Finding a target mean nearest-neighbour distance among crystals of four elements

We search among 15 crystals of four elements for one with a mean nearest-neighbour distance of 2.0627 Å. A difference of 0.0300 Å is allowed. Each candidate is calculated in turn with PBEsol in VASP 6.6.1. We start from the mean atomic mass, which is known for all candidates:

```
candidate	mean atomic mass (u)
Co2NiRuSi8 (C2/m)	41.9
GaBSbP (Pmm2)	58.3
Zr3Sn3P5N3 (P-6)	59.0
Y2ZrSiO7 (Cm)	37.2
Mg3ZnSe2S2 (Pm)	45.0
GePbBi2Te5 (P1)	148.4
Zn3Ag3AsP2 (P-6)	73.0
SiGe2SnO8 (P2/m)	35.0
NiPd2Mo2Si4 (P3m1)	64.0
KLaSiS4 (P2_1/m)	47.8
HfTi2CN2 (Immm)	52.4
Al2Ga3InN6 (P1)	38.5
ZrHfMo4N6 (P-3m1)	61.5
LaYSc2O6 (P3m1)	41.4
Al2Ga2Sb3P (Pm)	73.7
```

We choose the next candidate with a rule from earlier results. For crystals of four elements, the mean nearest-neighbour distance is mostly larger when the mean atomic mass is higher.

The first candidate is Al2Ga2Sb3P. Its mean nearest-neighbour distance comes out as 2.5188 Å.

The result is too high. A crystal with a lower mean atomic mass should help. We choose SiGe2SnO8, at 35.0 u, and get 1.8672 Å.

A linear estimate through the two most recent results gives a mean atomic mass of about 46.6 u. Of the candidates still available, KLaSiS4 lies nearest at 47.8 u, and its result is 2.3863 Å.

Linear estimate puts the mean atomic mass at about 39.8 u, so Al2Ga3InN6 (38.5 u) is next. It gives 1.9240 Å.

The straight line through the last two results reaches the target at a mean atomic mass of about 41.3 u, and LaYSc2O6 (41.4 u) is closest among those left. It gives 2.2013 Å.

The search is over, and it found nothing. By the results and the search rule, the mean atomic mass of the wanted crystal should be between 38.5 u and 41.4 u. No untried candidate has a value there. The best result was that of LaYSc2O6, which gave 2.2013 Å.